For Si7GeSn2 (Cm), the share of Si replaced by B is varied until the lattice parameter b lies within 0.010 Å of 3.945 Å. The lattice parameter b at each setting is calculated with LDA in CP2K 2026.2. Runs are available only at 0, 3.57, 7.14 and 14.29 %.

Run 1 at 14.29 %: 3.774 Å. With the first run at an end of the range and its result too low, the remaining candidates lie on one side. 3.57 % is run next and gives 3.912 Å. A straight line through the last two runs reaches the target at about 1.0 %. The nearest available setting, 0 %, gives 3.969 Å. The target of 3.945 Å lies between the results for the neighbouring settings 0 % and 3.57 %, but neither is within the tolerance. The closest is 0 %, with 3.969 Å. A straight line between the two results reaches the target at about 1.5 %.